Searching crystals of space group R3m for a target maximum zone-centre phonon frequency without LO shift

Which of 13 crystals of space group R3m has a maximum zone-centre phonon frequency without LO shift of 473.9 cm⁻¹, within 20.0 cm⁻¹? The maximum zone-centre phonon frequency without LO shift is calculated with PBE+D3(BJ) in CP2K 2026.2 for one candidate at a time.

Earlier calculations give the bulk modulus of each candidate, as listed below.

| candidate | bulk modulus (GPa) |
|---|---|
| Al4AsP3 | 84 |
| BiSbS3 | 42 |
| GaInSe2 | 27 |
| CdHgTeSe | 43 |
| AlBSbAs | 80 |
| Al2SeS | 36 |
| AlGaIn2Sb4 | 46 |
| LiAlS2 | 48 |
| Cd2TeSe | 45 |
| GaInS2 | 34 |
| Al2SbAs | 61 |
| CdSnBiP | 40 |
| InBSbAs | 69 |

Previous results for crystals of space group R3m show bulk modulus and maximum zone-centre phonon frequency without LO shift rising mostly together, those with a higher bulk modulus having a higher maximum zone-centre phonon frequency without LO shift. This guides the selection.

The search starts with InBSbAs, which gives 599.3 cm⁻¹. The value exceeds the target, so the search moves to a lower bulk modulus, taking LiAlS2 (48 GPa). Its result is 571.4 cm⁻¹. This is too high, so a crystal with a lower bulk modulus comes next: Al2SeS, with a bulk modulus of 36 GPa. It gives 480.9 cm⁻¹. This crystal is therefore the one sought, and the search ends.